### Matching a wanted mean nearest-neighbour distance for SrSnO3 (Imma) by adjusting the share of Sr replaced by Ba

The task is to find the share of Sr replaced by Ba that puts the mean nearest-neighbour distance of SrSnO3 (Imma) at 2.1696 Å, with a tolerance of 0.0070 Å. We calculate with PBEsol, using VASP. The available settings are 0, 25, 75 and 100 %. There are no runs at any other setting.

The first calculation, at 75 %, yields 2.1903 Å. That is too high, and one run does not tell us which way to go. So a second run at 0 %: it gives 2.1469 Å.

On a straight line through the last two results, the target sits at about 39 %. At 25 %, the nearest setting, we get 2.1575 Å. 25 % and 75 % are neighbouring settings, and the target of 2.1696 Å lies between their results. Neither result is within the tolerance, so no setting qualifies. The closest is 25 %, at 2.1575 Å. A straight line between the two results reaches 2.1696 Å at about 43 %.